The question is which of 12 crystals of space group P-4m2 reaches a transverse speed of sound of 3.9 km/s, within 0.1 km/s. I compute the candidates one by one with MACE-MPA-0 in MACE. The mean atomic mass of each candidate is already known and is listed below.

```json
[
  {"candidate": "VWC2", "mean atomic mass (u)": 64.70},
  {"candidate": "TlCuS2", "mean atomic mass (u)": 83.01},
  {"candidate": "TlCuTe2", "mean atomic mass (u)": 130.78},
  {"candidate": "Al2Ga2Sb3P", "mean atomic mass (u)": 73.71},
  {"candidate": "In2SbP", "mean atomic mass (u)": 95.59},
  {"candidate": "Cr3Fe3Ni2N2", "mean atomic mass (u)": 46.89},
  {"candidate": "In3AgP2Se2", "mean atomic mass (u)": 84.03},
  {"candidate": "AlGaIn2Sb4", "mean atomic mass (u)": 101.67},
  {"candidate": "Lu2TaNbSi4O16", "mean atomic mass (u)": 41.34},
  {"candidate": "Ga3CuP2S2", "mean atomic mass (u)": 49.85},
  {"candidate": "ZrHfGe2O8", "mean atomic mass (u)": 45.25},
  {"candidate": "TlCuSe2", "mean atomic mass (u)": 106.47}
]
```

My choice was guided by earlier results for crystals of space group P-4m2. In these, a higher mean atomic mass mostly comes with a lower transverse speed of sound.

For ZrHfGe2O8, the first candidate, I get 3.1 km/s. To bring the value up, I pick Lu2TaNbSi4O16, with a lower mean atomic mass (41.34 u), and get 3.9 km/s. This crystal meets the target of 3.9 km/s, which ends the search.